Search among crystals of space group Imm2 for a given Debye temperature

Among 15 crystals of space group Imm2, the search is for one with a Debye temperature of 273 K within 20 K, using SevenNet-0 calculations in SevenNet, one candidate at a time.

Earlier calculations give the mean nearest-neighbour distance of each candidate, as listed below.

| candidate | mean nearest-neighbour distance (Å) |
|---|---|
| Al4BAs5 | 2.3310 |
| CsRbPdIBr5 | 2.8329 |
| Hf2Ti2NbC3N2 | 2.2143 |
| Cd3Cu4O7 | 2.0262 |
| Ta3Nb3As2P4 | 2.5342 |
| FeCoPt | 2.5603 |
| MgAl2Ga2CdO8 | 1.9730 |
| MgCo2O3 | 1.9853 |
| TiRuGe2O8 | 1.9175 |
| SiSn | 2.5364 |
| NbCrMoN3 | 2.0799 |
| TaVN2 | 2.1447 |
| GaInCu2O4 | 1.9151 |
| HfTiSiGeO8 | 1.8663 |
| TaNb3N4 | 2.1789 |

For crystals of space group Imm2, earlier results point to a link: a larger mean nearest-neighbour distance usually comes with a lower Debye temperature. The search uses this as a guide.

The first candidate is TiRuGe2O8, with a Debye temperature of 607 K. This is too high, so a crystal with a larger mean nearest-neighbour distance is next: Ta3Nb3As2P4, with 2.5342 Å. It gives 340 K. With the result too high, FeCoPt is chosen for its larger mean nearest-neighbour distance of 2.5603 Å. It yields 268 K. With this result, the crystal sought has been found.